## Matching a target maximum zone-centre phonon frequency without LO shift within crystals of space group R3m that contain sulfur

Using r2SCAN+rVV10 in VASP, I calculate the maximum zone-centre phonon frequency without LO shift of one candidate at a time, looking among 10 crystals of space group R3m that contain sulfur for a value of 300.2 cm⁻¹ within 9.0 cm⁻¹.

I start from the mean nearest-neighbour distances of the candidates, which earlier calculations provide:

| candidate | mean nearest-neighbour distance (Å) |
|---|---|
| MgHgS2 | 2.49 |
| BiAsTe2S | 2.88 |
| GeS | 2.52 |
| BiSbTe2S | 2.97 |
| MoSeS | 2.45 |
| MoTeS | 2.52 |
| GaInS2 | 2.43 |
| HgPbS2 | 2.60 |
| InSbTe2S | 2.89 |
| MoS2 | 2.40 |

For crystals of space group R3m that contain sulfur, earlier results show mean nearest-neighbour distance and maximum zone-centre phonon frequency without LO shift mostly moving in opposite directions: a larger mean nearest-neighbour distance usually means a lower maximum zone-centre phonon frequency without LO shift. I pick candidates accordingly. The search begins with MoS2, with a maximum zone-centre phonon frequency without LO shift of 468.8 cm⁻¹. Above the target, so the next candidate should have a larger mean nearest-neighbour distance. BiAsTe2S, at 2.88 Å, gives 215.2 cm⁻¹. The result is below the target. Next is HgPbS2, whose mean nearest-neighbour distance is smaller at 2.60 Å. It gives 315.9 cm⁻¹. After three runs, I find no untried candidate with a mean nearest-neighbour distance between 2.60 Å and 2.88 Å, which is the range where the results so far and the search rule place the wanted crystal. The closest result was that of HgPbS2, at 315.9 cm⁻¹.